## Determination of the strain along [0001] under uniaxial stress required for a target minimum direct gap in LuF3 (P-3c1)

The aim was to identify the strain along [0001] under uniaxial stress at which LuF3 (P-3c1) has a minimum direct gap of 7.912 eV, within 0.007 eV. To this end, PBEsol calculations were carried out with VASP. The search is limited to the values 0, +1.2, +2.4 and +3.6 %, at which calculations can be performed.

At +2.4 %, a value of 7.891 eV was obtained. The first result is below the target, so a second point at 0 % was calculated to find the direction of change. A value of 7.955 eV was obtained. From a straight line through the two most recent points, the target is expected at about +1.6 %. The run at +1.2 %, the nearest available setting, yielded 7.925 eV. The search ends without a suitable setting. The target of 7.912 eV lies between the results for the neighbouring settings +1.2 % and +2.4 %, but neither of them is within the tolerance. The closest result, 7.925 eV, is obtained with +1.2 %. Linear interpolation between the two results places the target at approximately +1.7 %.

All runs described above are listed in the following table in the order in which they were performed.

```
strain (%)  minimum direct gap (eV)
2.4                           7.891
0                             7.955
1.2                           7.925
```